## Search for a wanted volume per atom among crystals of space group Cm

This memo describes a search among 10 crystals of space group Cm for a crystal whose volume per atom is 26.363 Å³, within 0.600 Å³. Each candidate is calculated in turn with PBE in the unnamed code. The known mean atomic mass of all candidates is listed below.

```
candidate      mean atomic mass (u)
AlIn3P2N2                     57.68
AlGa2InSbAs3                  78.47
Cd2Pb3Te3Se2                 138.72
AlGaInN3                      42.26
LuZrAu3Pt                    175.36
Si2Ge3Sn                      65.46
HfSi2SnO8                     40.11
NaHf2HO5                      51.22
Sr2Ca2LiGaAs4                 63.17
AlGa2N3                       34.74
```

The selection is guided by a trend seen in earlier results for crystals of space group Cm: a higher mean atomic mass mostly comes with a larger volume per atom.

Starting with AlGaInN3, the calculated volume per atom is 12.731 Å³.

The result is below the target. We therefore move to a crystal with a higher mean atomic mass, namely Cd2Pb3Te3Se2 (138.72 u), which gives 38.881 Å³.

A linear estimate from the last two results places the target near a mean atomic mass of 92.54 u. The closest remaining candidate is AlGa2InSbAs3 (78.47 u), which gives 26.565 Å³.

The search ends with AlGa2InSbAs3, whose value of 26.565 Å³ meets the target after three runs.